Search for the pressure that gives Ti6Ga16Ni7 (Fm-3m) the wanted volume per atom

Here the question is at what pressure the volume per atom of Ti6Ga16Ni7 (Fm-3m) comes to 13.787 Å³ within 0.030 Å³, and it is answered by PBEsol calculations run in VASP. Only the settings 0, 1.5, 3, 4.5 and 6 GPa were accessible in the calculations.

Starting at 0 GPa, the calculation yields 13.848 Å³. The value obtained so far is too high. Since pressure lowers the volume per atom, the next run uses 3 GPa, which gives 13.562 Å³. With the target enclosed by the values at 0 GPa and 3 GPa, an intermediate setting, 1.5 GPa, is chosen, yielding 13.702 Å³. Although 13.787 Å³ falls between the results for the neighbouring settings 0 GPa and 1.5 GPa, neither comes within the tolerance. Of the two, 0 GPa is closer, giving 13.848 Å³. Interpolating linearly between them places the target at about 0.6 GPa.